# Selecting from crystals of space group Pmmm that contain oxygen by minimum direct gap

Target: minimum direct gap of 4.475 eV ± 0.100 eV among 10 crystals of space group Pmmm that contain oxygen. Candidates are calculated one by one with r2SCAN+rVV10 in the unnamed code.

From earlier calculations, the volume per atom of each candidate is known:

| candidate | volume per atom (Å³) |
|---|---|
| ZrHfTi2O8 | 11.5 |
| Ge3SnO8 | 10.0 |
| BaSrHfSnO6 | 13.9 |
| TiGe3O8 | 9.5 |
| SrHfSnPbO6 | 13.6 |
| ZrHfSn2O8 | 12.3 |
| SiGe3O8 | 8.9 |
| SrCaHfSnO6 | 13.4 |
| ZrHfGe2O8 | 11.1 |
| ZrHfSi2O8 | 10.4 |

Earlier results for crystals of space group Pmmm that contain oxygen show that those with a larger volume per atom mostly have a larger minimum direct gap. This guides the choice of the next candidate. Starting with SrHfSnPbO6: 4.012 eV. Too low. BaSrHfSnO6, whose volume per atom is 13.9 Å³, is larger in volume per atom and gives 4.443 eV. The result is close enough to 4.475 eV, and the search ends with this crystal.